Searching among crystals of space group Cm for a crystal with a target minimum direct gap

This experiment searches 12 crystals of space group Cm for a minimum direct gap of 0.382 eV, allowing 0.050 eV either way. Each candidate is calculated separately with PBE+D3(BJ), using GPAW. For each candidate, the table lists the volume per atom obtained in earlier calculations.

| candidate | volume per atom (Å³) |
|---|---|
| ZrSnSe3S | 24.5 |
| WMoO4 | 11.4 |
| SiGe2P3 | 19.5 |
| Mo3TeSe4S | 20.0 |
| InBi2SbS6 | 23.6 |
| Al2SeS | 23.0 |
| W4Se7S | 19.5 |
| Bi3SbTe4Se2 | 31.0 |
| ScCuI3Br | 30.8 |
| Bi2IBr | 37.1 |
| Al6Se5S | 24.1 |
| Ga3InSe4 | 25.7 |

Among crystals of space group Cm, a larger volume per atom has mostly gone together with a smaller minimum direct gap in earlier results. The search uses this as a guide.

1. Starting with Al6Se5S, the calculated minimum direct gap is 1.536 eV.
2. Since the value is too high, the next crystal should have a larger volume per atom. The choice is Bi2IBr, at 37.1 Å³, and it yields 0.410 eV.

With this the search is complete. This crystal meets the target of 0.382 eV within the tolerance.